The question is which share of Ir replaced by Pt gives Al3Ir (P6_3/mmc) a lattice parameter a of 4.2725 Å, within 0.0009 Å. It is answered by calculations with PBEsol, carried out in the unnamed code. Calculations are available only at the following settings: 0, 5.56, 12.5 and 25 %.

At 12.5 %, the first run yields 4.2765 Å.

Too high so far. To find out which way to move, a second run is made at 0 %, and it yields 4.2684 Å.

A linear estimate from the last two runs puts the target at about 6.3 %. The closest setting available is 5.56 %, and it gives 4.2721 Å.

This value is acceptable, being within the tolerance, and the search concludes with three runs in all.

Below, the runs set out above are listed in full, in the order in which they were made.

```
share replaced (%)   a (Å)
12.5                4.2765
0                   4.2684
5.56                4.2721
```